Formation energy as a criterion for choosing among crystals that contain chlorine

Among 12 crystals that contain chlorine, one is sought whose formation energy equals -2.085 eV/atom to within 0.070 eV/atom. Candidates are calculated in turn with PBEsol, using Quantum ESPRESSO. For each of the candidates, the volume per atom is already known from previous calculations and is shown below.

| candidate | volume per atom (Å³) |
|---|---|
| Cs4HfSnCl12 (R-3m) | 30.736 |
| Cu4ICl3 (P-43m) | 20.233 |
| Cu2ClF (P4/mmm) | 13.318 |
| VCl2 (fluorite) | 18.886 |
| Cs2PbI3Cl3 (R3m) | 38.808 |
| RbClO4 (P4_2/nmc) | 17.558 |
| CsCl (rock salt) | 40.877 |
| CaCl2 (Pbcn) | 26.984 |
| Cs4Cl3F (Pm-3m) | 38.196 |
| CuRh2N2Cl2 (R3m) | 13.699 |
| KClO3 (R3m) | 16.267 |
| RbKInCuCl6 (R-3m) | 24.799 |

Within crystals that contain chlorine, earlier calculations show that a lower formation energy mostly accompanies a larger volume per atom. Candidates are chosen with this in mind. Cu4ICl3 is calculated first and gives -0.360 eV/atom. Being too high, this result points to a crystal with a larger volume per atom. The choice falls on CsCl (40.877 Å³), which yields -2.029 eV/atom. This crystal therefore meets the requirement, and the search ends.